At which strain along [001] under uniaxial stress does the uniaxial stress of K2PtCl4 (P4/mmm) reach 0.15 GPa, within 0.03 GPa? To answer this, calculations with PBEsol in Quantum ESPRESSO 7.5 are run at several settings. The settings available for the runs are limited to -1.5, -0.75, +0.75 and +1.5 %.

At +1.5 %, the initial run gives a value of 0.31 GPa. The result up to this point is too high. It is known that more stretching needs more tensile stress, so the setting has to be shifted accordingly, and with -0.75 % the calculation gives -0.16 GPa. The linear estimate based on the two most recent runs is about +0.73 %. Since +0.75 % is the nearest setting available, we calculate there and find 0.15 GPa. With this result inside the tolerance, the search stops, having taken three runs in total.